For SnSeS (single layer), we seek the biaxial strain in its plane at which the maximum zone-centre phonon frequency without LO shift equals 328.81 cm⁻¹ within 0.90 cm⁻¹, using PET-MAD-S 1.6 calculations in UPET. For reference, the available settings are -1.6, -0.8, 0, +0.8 and +1.6 %, and no others.

We begin at 0 %, which gives 333.44 cm⁻¹.

This is too high. One run does not show which way to go, so a second run is made at +0.8 %. It gives 328.88 cm⁻¹.

The result meets the target within the tolerance, which ends the search after two runs.